For Rb2S (antifluorite), the in-plane stress depends on the biaxial strain in the (001) plane. The search seeks an in-plane stress of 0.53 GPa, within 0.06 GPa. The calculations use CP2K 2026.2 with PBE+D3(BJ). Calculations are available only at -1.6, -0.8, +0.8 and +1.6 %.

The search starts at -1.6 %. This gives -0.58 GPa. So far the value was too low. The search moved to +0.8 % because more stretching needs more tensile stress. This run gave 0.28 GPa. A linear estimate from the last two runs puts the target near +1.50 %. The closest setting is +1.6 %, which gives 0.55 GPa. This is close enough to the target. The search took three runs in all.